## Which of the films with (001) faces had the surface energy we wanted

The search ran over 11 films with (001) faces, looking for a surface energy of 0.622 J/m² within 0.050 J/m². Candidates were calculated one after another with rigid-ion Morse in LAMMPS. The table below gave the mean nearest-neighbour distance for every candidate, taken from earlier calculations.

| candidate | crystal structure | film | mean nearest-neighbour distance (Å) |
|---|---|---|---|
| Ba2ZrO4(001) | I4/mmm | 13.4 Å | 2.301 |
| MgSiO3(001) | C2/m | 11.0 Å | 1.675 |
| MgZnO2(001) | I4_1/amd | 6.4 Å | 2.085 |
| Ba2MnO3(001) | C2/c | 6.3 Å | 2.249 |
| ZrO2(001) | Pnma | 19.4 Å | 2.041 |
| ZnSnO3(001) | C2/m | 5.8 Å | 1.954 |
| Al4SiO8(001) | C2/m | 22.1 Å | 1.726 |
| CoO(001) | rock salt | 12.5 Å | 2.118 |
| Ba2TiO4(001) | I4/mmm | 6.7 Å | 2.227 |
| Mg3Zn2O5(001) | Immm | 22.7 Å | 2.074 |
| ScAlO3(001) | C2/m | 5.8 Å | 1.775 |

We relied on a trend from earlier results for films with (001) faces: a larger mean nearest-neighbour distance mostly came with a lower surface energy.

1. We started with ScAlO3(001), which gave 1.991 J/m².
2. It was too high, so we went for a crystal with a larger mean nearest-neighbour distance. That was Ba2TiO4(001), at 2.227 Å, and it came out at 0.626 J/m².

That matched the target of 0.622 J/m², and the search ended after two runs.